At what pressure does SiC (zinc blende) have a width of the top valence band of 4.66 eV, within 0.01 eV? PBE runs in the unnamed plane-wave code are used to find out. At 0, 2.1, 9 and 30 GPa a run is possible, and at no other setting.

A first calculation at 0 GPa returns 4.63 eV.

Run one took an extreme setting and fell short. Settings on one side are all that is left. Trying 9 GPa gives 4.78 eV.

Drawing a straight line through the last two results puts the target at about 1.8 GPa. The run at 2.1 GPa, the nearest setting, gives 4.66 eV.

This lies within the tolerance. Done in three runs.